Of 10 crystals of three elements, which reaches an effective electron mass of 0.847 mₑ, within 0.030 mₑ? Calculations with PBE in GPAW 26.7.0 answer this, one candidate at a time.

The band gap of each candidate, known from earlier calculations, is listed below.

```
candidate	structure	band gap (eV)
Na3HF2	C2/m	4.225
Cs2LiBi	Cmcm	0.558
TaGaC2	R3m	0.631
CaCuF3	P2/m	2.199
B4P3N	Pmm2	0.703
GeSnO4	Pmmm	0.406
TiNiSn	half-Heusler	0.450
CaRh2O4	spinel	1.151
InBiF4	P2_1	3.094
ScGaN2	R3m	2.023
```

The choice is guided by earlier results for crystals of three elements: a larger band gap usually comes with a larger effective electron mass.

The first candidate is TiNiSn, with an effective electron mass of 0.786 mₑ. The value falls short of the target, so the next candidate has a larger band gap. TaGaC2, at 0.631 eV, gives 0.453 mₑ. The rule of thumb fails for TaGaC2, whose result lies further from the target. The band gap is not the only factor. To raise the value toward the target, we move to a larger band gap with ScGaN2, whose band gap is 2.023 eV. Its result is 0.213 mₑ. The result for ScGaN2 moved away from the target, against the rule of thumb, so band gap is not all that counts. Being too low, the result points towards a larger band gap, so Na3HF2 is tried next. Its band gap is 4.225 eV, and it yields 1.022 mₑ. The value lies above the target, so InBiF4 is chosen for its smaller band gap, 3.094 eV. It yields 0.836 mₑ. This meets the target within the tolerance, so the search ends here with this crystal.